Calculations with PBE0 in VASP are used, one candidate at a time, to find which of 11 crystals that contain magnesium has a band gap of 3.948 eV to within 0.200 eV. The mean atomic mass is already known for every candidate and is listed below.

```
candidate   structure  mean atomic mass (u)
Mg2GaAuS4       I-42m                 55.44
Mg2InCuS4       I-42m                 44.40
MgSnPbTe3        P3m1                122.17
LiMg2GaS4       I-42m                 31.69
Mg2GaAgS4       I-42m                 44.31
MgS          wurtzite                 28.18
NaMg2AlSe4      I-42m                 51.81
MgSnPbS3         P3m1                 74.40
Mg2AlAgSe4      I-42m                 62.42
KMg2GaS4        I-42m                 35.71
Mg2ScCuS4       I-42m                 35.67
```

For crystals that contain magnesium, earlier results indicate that a higher mean atomic mass usually comes with a smaller band gap. The search uses this as a guide. A first calculation for Mg2InCuS4 yields 3.163 eV. Since the value is too low, a crystal with a lower mean atomic mass is chosen next. This is LiMg2GaS4, with 31.69 u, and it gives 5.068 eV. Linear estimation from the last two results gives a mean atomic mass of about 39.16 u. Of the remaining crystals, KMg2GaS4, at 35.71 u, lies nearest, and it yields 4.502 eV. Next comes Mg2GaAgS4, chosen for its higher mean atomic mass of 44.31 u because the last result was too high, and it yields 3.971 eV. Since the result is close enough to the target of 3.948 eV, this is the crystal sought, found after four runs.